Our task is to find the share of P replaced by C at which MoP (WC type) has a maximum zone-centre vibration frequency of 543 cm⁻¹, within 10 cm⁻¹. Calculations with PBEsol, run in VASP, will answer it. Only the settings 0, 33.3, 66.7 and 100 % are open to calculation, and no values in between can be tried.

The search opens with a run at 100 %, which gives 635 cm⁻¹.

Starting at an end of the range gave a value that was too high. That leaves a single direction to search in, and the next choice is 33.3 %. It yields 476 cm⁻¹.

By a straight-line estimate from the two latest runs, we need about 61 %. The closest setting is 66.7 %, which gives 541 cm⁻¹.

This is within the tolerance, and the search ends here after three runs.